## Screening crystals that contain carbon for a target elastic constant C33

Our question: which of 12 crystals that contain carbon has an elastic constant C33 of 248 GPa, within 10 GPa? We calculate the elastic constant C33 for one candidate at a time, with MACE-MPA-0 in MACE. From earlier calculations, we have the following values of formation energy.

| candidate | structure | formation energy (eV/atom) |
|---|---|---|
| Si6GePb2C7 | P3m1 | 0.37 |
| ZrNbCN | P4/mmm | -1.14 |
| YFeBC | P4mm | -0.23 |
| Si3C | P3m1 | 0.25 |
| HfTa3P2C2 | P3m1 | -0.59 |
| VAlC2 | P6_3mc | 0.03 |
| HfMoCN | R3m | -0.82 |
| Si5GeC4 | I-4m2 | -0.08 |
| HfV4CN4 | R3m | -1.06 |
| HfTaSiC | R3m | -0.60 |
| Ti3V2CN4 | R-3m | -1.34 |
| Zr2CO | R-3m | -1.84 |

We can use a trend seen in crystals that contain carbon. Those with a higher formation energy mostly have a lower elastic constant C33.

1. We begin with VAlC2. Its calculated elastic constant C33 is 221 GPa.
2. With the result below the target, the search moved to YFeBC, whose formation energy is lower at -0.23 eV/atom, and obtained 245 GPa.

That is our crystal. In total we made two runs.